Using the unnamed code at the r2SCAN level, we calculate the net spin moment per atom of 13 films that contain iron one at a time until a value of 1.7 μB, within 0.1 μB, is found. The crystal structures had previously been relaxed with PBEsol.

For each candidate, the density of states near the Fermi level is already available from earlier calculations and is reported below.

| candidate | crystal structure | film | DOS within 0.2 eV of the Fermi level (states/eV per atom) |
|---|---|---|---|
| Fe2MoB4(001) | Immm | 18.7 Å | 0.377 |
| Fe2CoNiB2(110) | Fmm2 | 5.3 Å | 0.535 |
| FeNiB2(010) | – | 7 Å, Fe at the surface | 0.385 |
| FeSn(10-10) | P6/mmm | 7.5 Å | 0.713 |
| Fe6PdPt(111) | – | 8 Å, Pd at the surface | 1.079 |
| Fe2Ni3Pt3(111) | – | 8 Å, Pt at the surface | 0.547 |
| FeCo3(11-20) | P-6m2 | 7.4 Å | 0.707 |
| Fe2Si(001) | I4/mmm | 8.8 Å | 0.778 |
| Fe3Pt(111) | Cu3Au type | 8.5 Å | 1.102 |
| GaFe6Sn(0001) | – | 8 Å, Ga at the surface | 0.773 |
| KFe2As2(101) | I4/mmm | 7.1 Å | 0.607 |
| MnFe5(100) | P2/m | 9.6 Å | 0.735 |
| Mn5Fe3Ru2B10(100) | – | 7 Å, Ru at the surface | 0.395 |

In the case of films that contain iron, earlier work shows that a higher density of states near the Fermi level is largely associated with a larger net spin moment per atom, and the search is steered accordingly.

The first candidate, Fe2MoB4(001), gives a net spin moment per atom of 0.4 μB. With the value too low, a higher density of states near the Fermi level is sought, and Fe2Si(001) (0.778 states/eV per atom) is selected. It returns 1.4 μB. Since the result lies below the target, the next candidate should have a higher density of states near the Fermi level. The choice is Fe6PdPt(111) (1.079 states/eV per atom), giving 2.3 μB. On the basis of the results obtained and the rule guiding the search, the sought crystal is expected to have a density of states near the Fermi level between 0.778 states/eV per atom and 1.079 states/eV per atom. None of the remaining untested candidates falls within this interval, and the search therefore ends without a match after three runs. The closest result was obtained for Fe2Si(001), at 1.4 μB.